I looked for the biaxial strain in the (001) plane at which the strain normal to the plane of Al5GaAs2P4 (Cm) comes to 0.7 %, within 0.2 %, using r2SCAN in VASP. We can only run the calculations at -2, -1, +1 and +2 %.

Starting at −2 % gives 1.5 %.

The value so far is too high. Since a crystal that is stretched in a plane usually gets thinner across it, the next run was +1 %, which gave −0.8 %.

A linear estimate through the last two runs gives about −1.0 %. −1 % is the nearest setting there, with 0.8 %.

That is within the tolerance of the target, so the search ends here.